This brief searches 15 point defects in crystals that contain nitrogen for a change in volume per atom of 1.26 % within 0.20 %. Candidates are calculated one by one with PBEsol in the unnamed plane-wave code. The table sets out the distance to the site's neighbours of every candidate, as known from earlier calculations.

```json
[
  {"candidate": "MnCN2", "crystal structure": "R-3m", "defect": "Ge-doped, cell of 32 atoms", "mean distance to neighbours (Å)": 1.7759},
  {"candidate": "Nb4CN2", "crystal structure": "I-4m2", "defect": "P-doped, cell of 35 atoms", "mean distance to neighbours (Å)": 2.3646},
  {"candidate": "Hf2CrCN2", "crystal structure": "P3m1", "defect": "25% Pb", "mean distance to neighbours (Å)": 2.7652},
  {"candidate": "AlIn5N6", "crystal structure": "P3m1", "defect": "Se-doped, cell of 36 atoms", "mean distance to neighbours (Å)": 2.5802},
  {"candidate": "ZrHf3Mo2N6", "crystal structure": "R3", "defect": "Nb-doped, cell of 48 atoms", "mean distance to neighbours (Å)": 2.2599},
  {"candidate": "YAl4N5", "crystal structure": "C2/m", "defect": "Zr-doped, cell of 60 atoms", "mean distance to neighbours (Å)": 2.1924},
  {"candidate": "InN", "crystal structure": "wurtzite", "defect": "Ta-doped, cell of 36 atoms", "mean distance to neighbours (Å)": 1.9636},
  {"candidate": "WMoN2", "crystal structure": "P3m1", "defect": "P-doped, cell of 36 atoms", "mean distance to neighbours (Å)": 2.4157},
  {"candidate": "WN", "crystal structure": "WC type", "defect": "Cl-doped, cell of 36 atoms", "mean distance to neighbours (Å)": 2.3531},
  {"candidate": "CrMo3N4", "crystal structure": "P-6m2", "defect": "Mn-doped, cell of 32 atoms", "mean distance to neighbours (Å)": 2.0577},
  {"candidate": "V3GeN", "crystal structure": "Cmcm", "defect": "C-doped, cell of 30 atoms", "mean distance to neighbours (Å)": 1.9971},
  {"candidate": "Sn3N4", "crystal structure": "P31c", "defect": "O-doped, cell of 28 atoms", "mean distance to neighbours (Å)": 2.0823},
  {"candidate": "TaNbN2", "crystal structure": "P-6m2", "defect": "V-doped, cell of 36 atoms", "mean distance to neighbours (Å)": 2.1538},
  {"candidate": "GaInN2", "crystal structure": "P-4m2", "defect": "25% Eu, −0.5% biaxial strain in the (001) plane", "mean distance to neighbours (Å)": 2.2220},
  {"candidate": "MoN", "crystal structure": "P6_3/mmc", "defect": "6.25% Lu", "mean distance to neighbours (Å)": 2.2645}
]
```

In point defects in crystals that contain nitrogen, as earlier results show, a larger change in volume per atom mostly accompanies a larger distance to the site's neighbours. The search uses this as a guide. The search starts with C-doped V3GeN, which gives 0.24 %. As the value is below the target, O-doped Sn3N4 is chosen next for its larger distance to the site's neighbours of 2.0823 Å. It yields 1.33 %. Close enough to 1.26 %, so this crystal is the one looked for.